Picking one of the crystals of space group Pmmm by its linear thermal expansion coefficient at 300 K

To find which of 11 crystals of space group Pmmm had a linear thermal expansion coefficient at 300 K of 4.8 ×10⁻⁶/K (tolerance 0.1 ×10⁻⁶/K), I calculated the linear thermal expansion coefficient at 300 K candidate by candidate using VASP 6.6.1 with PBEsol. The table below lists the formation energy of each candidate, taken from earlier calculations.

| candidate | formation energy (eV/atom) |
|---|---|
| TiTaCu2 | 0.035 |
| TiTaW2 | -0.023 |
| MgScB4 | -0.517 |
| Si3SnO8 | -2.395 |
| TaNbW2 | -0.062 |
| MgTiB4 | -0.566 |
| Si3GeO8 | -2.538 |
| ZrTa3C4 | -0.754 |
| TaW2Mo | -0.110 |
| TiSi3O8 | -2.842 |
| TiTaAl2 | -0.326 |

For crystals of space group Pmmm, a higher formation energy had mostly gone with a larger linear thermal expansion coefficient at 300 K in earlier results. I chose candidates with that in mind. My first pick was MgTiB4, with a result of 6.3 ×10⁻⁶/K. That was too high, so I took a crystal with a lower formation energy next: ZrTa3C4, with a formation energy of -0.754 eV/atom. It gave 5.5 ×10⁻⁶/K. Too high, so I moved to a lower formation energy and tried Si3SnO8, whose formation energy is -2.395 eV/atom. The result was 4.9 ×10⁻⁶/K. Since that was close enough to 4.8 ×10⁻⁶/K, this crystal was the one sought.